The task is to find the strain along [001] under uniaxial stress that puts the mean nearest-neighbour distance of Sr2HfTiO6 (Fm-3m) at 2.136 Å, with a tolerance of 0.001 Å. We calculate with SevenNet-0+D3(BJ), using SevenNet 0.13.0. The available settings are -3.6, -2.4, -1.2 and 0 %. There are no runs at any other setting.

At 0 %, the result is 2.146 Å.

The value so far is too high. Since stretching a crystal usually moves its atoms apart, the next setting to try is -1.2 %, on the side that this points to. It gives 2.136 Å. That is within the tolerance, so the search stops here.